The task is to find, among 10 crystals that contain beryllium, a crystal whose shear modulus is 48.43 GPa to within 1.00 GPa. Each candidate is calculated separately using UPET with PET-MAD-S 1.6.

For each candidate, the mean nearest-neighbour distance from earlier calculations is listed below.

| candidate | mean nearest-neighbour distance (Å) |
|---|---|
| BeCd4Te5 (R3m) | 2.7154 |
| Be2GaCuS4 (I-42m) | 2.1714 |
| ZnBeGeSnP4 (Aem2) | 2.3009 |
| BeSnP2 (I-42d) | 2.2804 |
| BeSn2PbAs4 (I-4) | 2.4644 |
| Zn2BeS3 (P3m1) | 2.2145 |
| BeAg2GeS4 (I-42m) | 2.2551 |
| BeHgS2 (P4/mmm) | 2.5707 |
| BeSiN2 (Pca2_1) | 1.7023 |
| Be2SiSnSb4 (I-4) | 2.5110 |

To choose the next candidate, I relied on earlier results for crystals that contain beryllium: in these, a larger mean nearest-neighbour distance mostly comes with a lower shear modulus. First I calculated BeSiN2, and the shear modulus is 161.73 GPa. Since the result is too high, I moved to BeSn2PbAs4, whose mean nearest-neighbour distance is larger at 2.4644 Å. The result is 3.85 GPa. Drawing a straight line through the two latest results suggests a mean nearest-neighbour distance of roughly 2.2492 Å. The closest remaining crystal is BeAg2GeS4, at 2.2551 Å, which yields 26.56 GPa. A straight line through the last two results puts the target at a mean nearest-neighbour distance of about 2.0535 Å. Of the remaining candidates, Be2GaCuS4 comes nearest (2.1714 Å), and it gives 47.82 GPa. This crystal is the one that matches the target of 48.43 GPa, so the search is complete.